Step by step: setting the transverse strain of HfSiO4 (F-43m) with the strain along [110] under uniaxial stress

Our goal is a transverse strain of -0.53 % for HfSiO4 (F-43m), within 0.10 %, and the setting we can change is the strain along [110] under uniaxial stress. We find it by running r2SCAN calculations in the unnamed code. To answer this, we work with a short list of settings: -2.4, -1.2, +1.2 and +2.4 %. No other settings can be used for the runs.

The first run, at +2.4 %, gives -0.99 %. Let us use what we know from physics. The current value is too low, and a crystal that is stretched in one direction usually shrinks across it. That points us toward +1.2 %, and the calculation gives -0.49 %. We have reached -0.53 % within the tolerance, and the search ends here. Interpolating between our results, we find that the value would be exactly -0.53 % at about +1.30 %.